Among 12 crystals that contain bismuth, we look for one whose minimum direct gap lies within 0.1 eV of 1.6 eV. The calculations use VASP 6.6.1 at the rev-vdW-DF2 level, one candidate at a time. The table below gives the known mean atomic mass of every candidate.

| candidate | mean atomic mass (u) |
|---|---|
| GeBi3SbTe7 (P3m1) | 142.88 |
| Ge2BiSb3Te8 (Cm) | 124.31 |
| CuBiTeCl2 (Cmcm) | 94.21 |
| Sc2BiSbTe6 (Pm) | 118.63 |
| AgBiPCl (R3m) | 95.82 |
| GeBi2Te2S2 (R3m) | 115.70 |
| Sc2BiBrO4 (P4/mmm) | 55.35 |
| NbPb2BiO6 (Pmm2) | 81.23 |
| Sn3Bi6Te11Se (Cm) | 147.27 |
| Ge2Bi2Te5 (P-3m1) | 133.47 |
| BiCl (C2/m) | 122.22 |
| BiSbS3 (P3m1) | 85.38 |

Earlier results for crystals that contain bismuth show that those with a higher mean atomic mass mostly have a smaller minimum direct gap, and this guides the choice of the next candidate.

For the first candidate, AgBiPCl, the result is 1.3 eV. Since the value is too low, BiSbS3 is tried next because of its lower mean atomic mass of 85.38 u. Its result is 0.6 eV. The rule of thumb fails for BiSbS3, whose result lies further from the target. The mean atomic mass alone does not decide the outcome, and the search carries on. Since the value is too low, Sc2BiBrO4 is tried next because of its lower mean atomic mass of 55.35 u. Its result is 2.4 eV. Too high. The next choice is NbPb2BiO6, whose mean atomic mass of 81.23 u is higher, and it yields 1.6 eV. The value is close enough to 1.6 eV, so this is the crystal required.